The task: find the biaxial strain in the (0001) plane at which MoSe2 (R3m) has an electronic permittivity of 14.61, within 0.03. We use PBE+D3(BJ) in VASP for each run. Only a fixed set of settings can be run: -1, 0, +1 and +2 %.

At 0 %, the first run gives 14.67. This is above the target. One point alone shows no direction, so we add a run at -1 %. It gives 14.52. Here the search ends without a match. Between the neighbouring settings -1 % and 0 %, the results bracket 14.61. Neither is close enough. The closer one is 0 %, at 14.67. A straight-line estimate puts the target at roughly -0.4 %.